For Lu4CoSn8 (Pmm2), we seek the biaxial strain in the (001) plane giving a volume per atom of 23.89 Å³, with a tolerance of 0.02 Å³, from r2SCAN calculations carried out in VASP 6.6.1. Calculations are available only at -0.5, 0, +0.5 and +1 %.

We begin at +0.5 %, which gives 24.02 Å³.

The value so far is too high. Since stretching a crystal usually gives it more volume, the next run used 0 %, which gave 23.90 Å³. With this, the search for 23.89 Å³ is complete after two runs.